Selection among crystals that contain sulfur by band gap

Among 13 crystals that contain sulfur, one with a band gap of 3.25 eV to within 0.10 eV is sought. Candidates are calculated one after another, using PBEsol in FLEUR. Structural relaxation preceded the calculations and was carried out with PBE.

The candidates and their known mean atomic mass are listed below.

```
candidate           mean atomic mass (u)
BaSrZr2S6 (P-6m2)                     60
AuSbS2 (C2/m)                         96
Li8SO3 (Pm-3m)                        11
Zn2Cd2SeS3 (P3m1)                     66
ZnBeS2 (P3m1)                         35
ZrZnTl2S4 (C2/m)                      87
LiNbS3 (R3c)                          39
VAu2CS (P-6m2)                        98
ZnCd2HgSe2S2 (R3m)                    89
LaLuS3 (P2_1/m)                       82
NaS (P6_3/mmc)                        28
AgBiS (Pnma)                         116
InS (I4/mcm)                          73
```

For crystals that contain sulfur, earlier results indicate that the band gap is mostly smaller where the mean atomic mass is higher. This trend is used to select the next candidate. Starting with ZnCd2HgSe2S2, the calculated band gap is 0.00 eV. The result is too low. The next candidate therefore has a lower mean atomic mass: Li8SO3, at 11 u, which gives 3.19 eV. This meets the target within the tolerance, and the crystal sought is thus identified.